I tried to identify which of 13 crystals that contain silicon has a density matching 3.90 g/cm³ within 0.30 g/cm³. For this I ran PBEsol calculations in GPAW 26.7.0, one candidate at a time. The table below lists the mean atomic mass of each candidate, which was already known.

| candidate | structure | mean atomic mass (u) |
|---|---|---|
| ZrTaSiGe | Pmm2 | 93.22 |
| TaSiGe | C2 | 93.89 |
| Si5Ge3Sn2 | Cm | 59.57 |
| NbW3Si8 | Cmmm | 72.43 |
| LaCo2Si | R-3m | 71.22 |
| SiGe2C | P-4m2 | 46.34 |
| Zr3Cu2Pd2Si2 | Amm2 | 74.42 |
| Hf3Ta2Si | P6_3/mmc | 154.24 |
| Si6GeSn4C | P-4m2 | 60.67 |
| VWSi3Ge | Cm | 65.28 |
| Si4GeC3 | P-4m2 | 27.63 |
| Ta2Si | CdI2 type | 129.99 |
| Zr4HfPd2WSi8 | Cm | 72.80 |

Among crystals that contain silicon, a higher mean atomic mass mostly goes with a higher density, according to earlier results. This helped me decide which candidate to try.

1. The search started with Ta2Si, whose density turned out to be 12.54 g/cm³.
2. This was too high, so I chose a crystal with a lower mean atomic mass next: Si4GeC3, whose mean atomic mass is 27.63 u. It gave 3.69 g/cm³.

So this is the crystal I was searching for, and I stopped at this point.